How the share of Se replaced by O controls the mean nearest-neighbour distance of ZnSe (zinc blende)

In this exercise we ask at which share of Se replaced by O the mean nearest-neighbour distance of ZnSe (zinc blende) reaches 2.19 Å, within 0.02 Å. We answer the question with PET-OMAD-S calculations in UPET 0.3.1. The calculations in this exercise can only be run at the following settings: 0, 25, 50, 75 and 100 %.

At 100 %, where we start, the calculation gives 1.97 Å.

Run one took an extreme setting and fell short. Settings on one side are all that is left. Trying 75 % gives 2.06 Å.

The linear estimate based on the last two runs is about 39 %. Since 50 % is the nearest setting we have, we run there and find 2.13 Å.

If we draw a straight line through the two most recent results, it meets the target near 29 %. We therefore run at 25 %, the closest setting we can use, and get 2.19 Å.

That is close enough to the target of 2.19 Å, and the search stops after four runs.